**Biaxial strain in the (0001) plane as a handle on the minimum direct gap of LiNbO2 (P6_3/mmc)**

What we want is the biaxial strain in the (0001) plane at which LiNbO2 (P6_3/mmc) has a minimum direct gap of 1.564 eV, give or take 0.010 eV. To find it, we run PBEsol calculations in VASP. Our options for the calculation are 0, +1, +2 and +3 %. Any answer has to be one of these.

First we try 0 %, which gives 1.664 eV.

Look at where we started: an end of the range, and the value was already too high. Only one direction is left, so we go to +1 %, which gives 1.599 eV.

A linear estimate from the last two runs points to about +1.5 %. Taking the nearest available setting, +2 %, we get 1.542 eV.

No available setting works. The target of 1.564 eV lies between the results for +1 % and +2 %, two neighbouring settings, yet both miss the tolerance. Of the two, +2 % is closest with 1.542 eV. Drawing a line between them, we would hit the target near +1.6 %.